## Finding a wanted density of states near the Fermi level among films with (110) faces that contain nitrogen

We search 12 films with (110) faces that contain nitrogen for a density of states near the Fermi level of 0.11 states/eV per atom within 0.02 states/eV per atom, computing one candidate at a time with PBEsol in the unnamed plane-wave code.

For each candidate we already know the mean nearest-neighbour distance from previous calculations, as the table shows.

| candidate | crystal structure | film | mean nearest-neighbour distance (Å) |
|---|---|---|---|
| Zr2CN(110) | P4/mmm | 6.9 Å | 2.2507 |
| ZrTi2N2O(110) | I4mm | 10.9 Å | 2.0908 |
| ZrTi2N3(110) | I4/mmm | 8.7 Å | 2.0501 |
| Y4HfN5(110) | I4/m | 5.3 Å | 2.2113 |
| Ta2Nb3CN4(110) | I4/mmm | 6.6 Å | 2.1124 |
| WMoN2(110) | Pmm2 | 7.0 Å | 2.0758 |
| Ta2V3CN4(110) | I4/mmm | 6.3 Å | 2.0075 |
| HfN(110) | rock salt | 12.7 Å | 2.1918 |
| SrCu2N2(110) | P2/m | 7.5 Å | 1.9813 |
| InN(110) | rock salt | 16.5 Å | 2.2746 |
| HfTi2CN2(110) | I4/mmm | 6.6 Å | 2.0824 |
| TiN(110) | rock salt | 17.8 Å | 2.0614 |

The choice follows a trend from earlier results for films with (110) faces that contain nitrogen. Where the mean nearest-neighbour distance is larger, the density of states near the Fermi level is mostly lower. HfN(110) comes first, with a density of states near the Fermi level of 0.43 states/eV per atom. Too high, so you choose InN(110), whose mean nearest-neighbour distance is larger at 2.2746 Å. The calculation gives 0.11 states/eV per atom. The value is close enough to 0.11 states/eV per atom, so this crystal is the answer.